We want the density of KNaPbN2 (P-4m2) to be 3.3 g/cm³, within 0.1 g/cm³. The question is which share of N replaced by P gives this. Calculations with PBE in VASP 6.6.1 answer it. A calculation is possible at 0, 25, 50, 75 and 100 %, but at no other setting.

At 25 %, the first calculation gives 4.2 g/cm³. Too high. With one point we cannot tell which way to move. So we try 50 %. The result is 3.8 g/cm³. A linear estimate from the last two runs gives about 81 %. The nearest available setting is 75 %. There we get 3.6 g/cm³. The last step went the right way, but not far enough. So the next run is at 100 %, further on. It gives 3.3 g/cm³. The target of 3.3 g/cm³ is reached within the tolerance. The search ends after four runs.